Which of 11 crystals with the Heusler structure has a density of 15.59 g/cm³, to within 0.20 g/cm³? We calculate the density for one candidate at a time, using SevenNet-l3i5 in SevenNet.

The table below lists the mean atomic mass of each candidate, which is already known.

| candidate | mean atomic mass (u) |
|---|---|
| Ni2RuGe | 73 |
| Co2PtGe | 96 |
| ScTaFe2 | 84 |
| VAlCo2 | 49 |
| Co2PdGe | 74 |
| Co2NiGe | 62 |
| Ta2WMo | 160 |
| LiPt2Ge | 117 |
| AlRu2Mo | 81 |
| InCuPd2 | 98 |
| LiIn2Ru | 84 |

We can use earlier results for crystals with the Heusler structure here: those with a higher mean atomic mass mostly have a higher density, so this guides the choice.

First, VAlCo2: the calculation gives 6.82 g/cm³. That falls short of the target, so we choose a candidate with a higher mean atomic mass, namely Ta2WMo at 160 u. The calculation gives 15.68 g/cm³. That falls within the tolerance, so the search among the crystals is complete.